Screening of films with (11-20) faces that contain arsenic for surface energy

The task is to identify which of 13 films with (11-20) faces that contain arsenic has a surface energy of 0.597 J/m², within 0.010 J/m². The surface energy is calculated for one candidate at a time with MACE-MPA-0+D3(BJ) in MACE. The candidates and their mean nearest-neighbour distance, as obtained in earlier calculations, are listed in the table below.

\begin{tabular}{lrrr}
\hline
candidate & crystal structure & film & mean nearest-neighbour distance (Å) \\
\hline
InAs(11-20) & wurtzite & 6.5 Å & 2.6309 \\
BeSnAs2(11-20) & R3m & 8.0 Å & 2.3510 \\
GaAlAs2(11-20) & P3m1 & 8.1 Å & 2.4408 \\
Al2SbAs(11-20) & P3m1 & 10.4 Å & 2.4851 \\
Al5As3P2(11-20) & R3m & 5.9 Å & 2.3677 \\
AlInAs2(11-20) & R3m & 6.3 Å & 2.4847 \\
In3AsP2(11-20) & P3m1 & 6.2 Å & 2.5444 \\
ZnAl4As4Se(11-20) & R3m & 6.0 Å & 2.4135 \\
Al3InSb3As(11-20) & R3m & 13.0 Å & 2.5783 \\
In5As3P2(11-20) & R3m & 6.4 Å & 2.5772 \\
AsP(11-20) & R3m & 5.4 Å & 2.2882 \\
In2SbAs(11-20) & R3m & 6.8 Å & 2.6751 \\
In2AsP(11-20) & P3m1 & 4.3 Å & 2.5252 \\
\hline
\end{tabular}

Earlier results for films with (11-20) faces that contain arsenic show that those with a larger mean nearest-neighbour distance mostly have a lower surface energy. This guides the choice of the next candidate.

1. A first calculation, for In3AsP2(11-20), gives 0.734 J/m².
2. With the result too high, a candidate with a larger mean nearest-neighbour distance is selected, namely In2SbAs(11-20) at 2.6751 Å. It yields 0.603 J/m².

This is the crystal that was sought, and the search ends.